The task was to identify, among 13 crystals of two elements, a crystal with a longitudinal speed of sound of 5.72 km/s ± 0.20 km/s. I calculated candidates one by one using PBEsol in GPAW 26.7.0.

The table below lists the mean atomic mass of each candidate, which was already known.

```
candidate             mean atomic mass (u)
ZnRh (CsCl type)                     84.14
InBr (CsCl type)                     97.36
SiC (P6_3mc)                         20.05
TiC (zinc blende)                    29.94
GeS (rock salt)                      52.34
HfZn (CsCl type)                    121.94
ZnSe (wurtzite)                      72.18
NaAu2 (cubic Laves)                 138.98
In2Au (antifluorite)                142.20
GeC (rock salt)                      42.32
Au2Pb (cubic Laves)                 200.38
Cu3Ge (Cu3Au type)                   65.82
MnF2 (P4_2/mnm)                      30.98
```

Earlier results for crystals of two elements show that those with a higher mean atomic mass mostly have a lower longitudinal speed of sound. I use this to guide the choice.

1. My first calculation was for Cu3Ge. It gave 4.90 km/s.
2. The result is below the target. Next came GeS, with a lower mean atomic mass of 52.34 u, which gave 5.63 km/s.

With this result inside the tolerance, I have found the crystal, after two runs.